## Adjusting the mean nearest-neighbour distance of Mn3AlC (Pm-3m) by varying the pressure

For Mn3AlC (Pm-3m), the pressure is to be found at which the mean nearest-neighbour distance comes to 2.0303 Å ± 0.0010 Å. Each setting is calculated with PBE in Quantum ESPRESSO. The possible settings for a run are limited to 0, 2.5, 5 and 10 GPa, so the answer has to be found among these values.

A first calculation at 2.5 GPa returns 2.0510 Å. So far the result is too high. It is known that pressure usually brings the atoms closer together. The search therefore continues with 10 GPa, and the calculation returns 2.0297 Å. The result lies close enough to the target of 2.0303 Å, and the search stops after two runs. If the runs are interpolated, the setting for exactly 2.0303 Å comes out at roughly 9.79 GPa.